### Searching arsenic-doped crystals for a given substitution energy

Target: a substitution energy of 3.29 eV, with a tolerance of 0.10 eV, from a pool of 10 arsenic-doped crystals. We calculate candidates one by one with r2SCAN in the unnamed plane-wave code. We already have the change in volume per atom for all candidates from earlier calculations. Here they are.

```
candidate,crystal structure,defect,change in volume (%)
Y5Si3,P6_3/mcm,"As-doped, cell of 32 atoms",-0.287
ScIn3S6,R3,"As-doped, cell of 30 atoms",1.306
Co2Ni2Si7Ge,Fmm2,"As-doped, cell of 24 atoms",1.705
Cd3SeS2,P-3m1,"As-doped, cell of 24 atoms",1.005
Mg2GaCuSe4,I-42m,"As-doped, cell of 40 atoms",0.241
TaAl3,I4/mmm,"As-doped, cell of 36 atoms",0.172
Co3NiSi8,Pmmm,"As-doped, cell of 24 atoms",0.976
SrSi2,P4_332,"As-doped, cell of 24 atoms",1.052
TiO2,Pnma,"As-doped, cell of 24 atoms",6.159
W2MoSi6,C2/m,"As-doped, cell of 45 atoms",0.505
```

We can use what is known for arsenic-doped crystals. In earlier results, those with a larger change in volume per atom mostly had a higher substitution energy, so that is how we pick.

1. First up is As-doped SrSi2, which gives −0.21 eV.
2. The result falls short, so we pick As-doped Co2Ni2Si7Ge, whose change in volume per atom is larger at 1.705 %. We get 0.98 eV.
3. That is too low, so the next pick has a larger change in volume per atom: As-doped TiO2, at 6.159 %. It gives 7.16 eV.

Look at the interval first. The rule and the results put the wanted change in volume per atom between 1.705 % and 6.159 %. Then look at what is still untried: none of it lands in that interval. That leaves As-doped Co2Ni2Si7Ge as the closest result, at 0.98 eV, after three runs.